We want to find the biaxial strain in the (001) plane at which InBAs2 (P-4m2) has a volume per atom of 22.08 Å³, give or take 0.06 Å³. To find it, we run PBE calculations in VASP. The available settings are limited to 0, +1.5, +3 and +4.5 %.

The first calculation is done at 0 %. It comes out at 20.87 Å³. Our current value is too low, and stretching a crystal usually gives it more volume. The search therefore moves to +1.5 %, which gives 21.27 Å³. A straight line through the last two runs reaches the target at about +4.5 %. The nearest setting available is +4.5 %, which gives 22.04 Å³. The result falls within the tolerance, so the search is finished after three runs.